# Search over share of Se replaced by Te for a chosen volume per atom of Ga4Se3S (Cm)

This search looks for the share of Se replaced by Te at which the volume per atom of Ga4Se3S (Cm) equals 23.775 Å³ within 0.200 Å³. Each run is an r2SCAN+D3(BJ) calculation in the unnamed plane-wave code. In this workflow I am limited to the settings 0, 33.3, 66.7 and 100 %.

The first run, at 100 %, gives 28.235 Å³.

Because the first run, at the end of the range, gave a value that was too high, I could only move in one direction. I chose 66.7 % and obtained 26.795 Å³.

The direction was right, but the step fell short, so the next run is at 33.3 %. It yields 25.257 Å³.

From the last two runs, a linear estimate gives roughly 1 %. I use 0 %, as close as the settings allow, and get 23.784 Å³.

This result is close enough to the target of 23.775 Å³, and I end the search after four runs.